The question is which of 10 crystals that contain fluorine reaches a longitudinal speed of sound of 4.917 km/s, with a tolerance of 0.100 km/s. Candidates are calculated individually with WC in SIESTA 5.4.2. The mean atomic mass is already known for every candidate and is listed below.

```
candidate,structure,mean atomic mass (u)
Li2HfF6,P-31m,34
Li2LuYF8,I-4,36
Al2InF9,P-3m1,28
BaPbF6,R-3m,57
Li2NbF6,P-31m,25
Li2ZrF6,P-31m,24
Na2YTe2F,Cmmm,68
LuTeF,R-3m,107
CaCdPF,P4/nmm,51
AlF3,ReO3 type,21
```

The candidates are crystals that contain fluorine. For such crystals that contain fluorine, earlier results link a higher mean atomic mass with a lower longitudinal speed of sound in most cases. The choice relies on this link. LuTeF is calculated first and gives 3.503 km/s. The result is too low, so the next candidate has a lower mean atomic mass: Na2YTe2F, at 68 u. It gives 4.013 km/s. Below target. Next is CaCdPF, chosen for its lower mean atomic mass (51 u), with the result 4.741 km/s. The value falls short of the target, so the search moves to a lower mean atomic mass. Li2LuYF8, at 36 u, gives 4.927 km/s. The value falls inside the tolerance. This is the crystal the search was for.